At what biaxial strain in the (0001) plane does GaIn3Se2S2 (P3m1) reach an effective hole mass of 0.25 mₑ, within 0.01 mₑ? I worked it out with PBE+D3(BJ) calculations in VASP 6.6.1. Runs are only possible at -3, -1.5, 0 and +1.5 %, so I'll stick to those.

At 0 % the first calculation gives 0.21 mₑ. This is below the target, but one run isn't enough to know where to go, so the second run was at −1.5 %, giving 0.27 mₑ. Between the neighbouring settings −1.5 % and 0 %, the result crosses 0.25 mₑ, yet both miss the tolerance. The best I have is −1.5 %, at 0.27 mₑ. If you draw a straight line between the two, it reaches 0.25 mₑ at about −1.0 %.